## Finding the biaxial strain in the (001) plane at which HfTi3O8 (P2/m) reaches a target mean nearest-neighbour distance

At which biaxial strain in the (001) plane does the mean nearest-neighbour distance of HfTi3O8 (P2/m) come to 1.998 Å, within 0.001 Å? This was determined from PBE calculations in Quantum ESPRESSO 7.5. Within this study, runs can be made at -2.4, -1.2, 0, +1.2 and +2.4 % and at no other setting.

We started at -2.4 %, which gives 1.972 Å. At this stage the result was too low. It is known that stretching a crystal usually moves its atoms apart, so 0 % was chosen next, giving 1.990 Å. At +1.2 %, the setting closest to the linear estimate of +1.1 %, the result is 1.994 Å. A straight line through the last two runs reaches the target at about +2.4 %. The nearest available setting, +2.4 %, gives 1.997 Å. This lies within the tolerance, and the search for 1.998 Å ended after four runs.